# Adjustment of the mean nearest-neighbour distance of Nb4AsP3 (Cm) by biaxial strain in the (100) plane

This entry records the search for the biaxial strain in the (100) plane at which the mean nearest-neighbour distance of Nb4AsP3 (Cm) reaches 2.5575 Å, within 0.0009 Å. Each run is a PBE calculation performed in VASP 6.6.1. Calculations are available only at the following settings: -0.8, 0, +0.8 and +1.6 %.

A first calculation at +1.6 % returns 2.5612 Å.

So far the result is too high. It is known that stretching a crystal usually moves its atoms apart. The search therefore moves to +0.8 %, which yields 2.5571 Å.

This value meets the target of 2.5575 Å within the tolerance, which concludes the search.